## Tuning the volume per atom of Al2GaInO6 (Cm) by biaxial strain in the (010) plane

The question addressed here is what biaxial strain in the (010) plane gives Al2GaInO6 (Cm) a volume per atom of 10.95 Å³, allowing a deviation of 0.02 Å³. It is answered by calculations with MACE-MPA-0 in MACE 0.3.16. Calculations are available only at -1.5, -0.75, 0, +0.75 and +1.5 %.

The first run, at 0 %, gives 11.17 Å³. So far the value is too high. It is known that stretching a crystal usually gives it more volume. The search therefore continues with −0.75 %, and the result is 11.05 Å³. Fitting a straight line to the two most recent points suggests about −1.38 %. The closest setting that can be used is −1.5 %, where the result is 10.94 Å³. This value meets the target within the tolerance, and the search is therefore complete.